Solution: choosing the biaxial strain in the (0001) plane that gives SiGe2Sn (P6_3mc) its wanted strain normal to the plane

The task is to find the biaxial strain in the (0001) plane at which SiGe2Sn (P6_3mc) has a strain normal to the plane of −0.90 %, within 0.09 %. The runs use MACE-MPA-0 in MACE. At settings other than -1.6, -0.8, +0.8 and +1.6 %, no runs are possible.

Starting at −1.6 %, the result is 0.99 %. Known from physics: a crystal that is stretched in a plane usually gets thinner across it. With the current value too high, the search moves to −0.8 % and obtains 0.48 %. Next comes +1.6 %, the available setting nearest to +1.36 %, where a straight line through the last two runs reaches the target. It gives −0.87 %. Here the result meets the target of −0.90 % within the tolerance, and the search is finished.